## Finding a crystal of the right minimum direct gap among crystals with the rock-salt structure

The task is to find which of 9 crystals with the rock-salt structure has a minimum direct gap of 5.03 eV, within 0.10 eV. The minimum direct gap is calculated for one candidate at a time, with PBE in the unnamed plane-wave code. We begin from the volumes per atom obtained in earlier calculations, shown for each candidate in the table that follows.

```json
[
  {"candidate": "LiCl", "volume per atom (Å³)": 17.1},
  {"candidate": "LiBr", "volume per atom (Å³)": 20.9},
  {"candidate": "NaBr", "volume per atom (Å³)": 27.5},
  {"candidate": "AlN", "volume per atom (Å³)": 8.4},
  {"candidate": "NaCl", "volume per atom (Å³)": 23.1},
  {"candidate": "LiF", "volume per atom (Å³)": 8.4},
  {"candidate": "SrO", "volume per atom (Å³)": 17.5},
  {"candidate": "LiI", "volume per atom (Å³)": 27.3},
  {"candidate": "BaS", "volume per atom (Å³)": 33.2}
]
```

Within crystals with the rock-salt structure, those with a larger volume per atom have in earlier results mostly shown a smaller minimum direct gap, so the volume per atom serves as a guide when choosing among the candidates.

The search starts with LiI, for which the result is 4.26 eV. As this falls short, the next choice is NaCl, whose volume per atom of 23.1 Å³ is smaller, and its result is 5.00 eV. This is the crystal we were looking for, so the search ends here after two runs.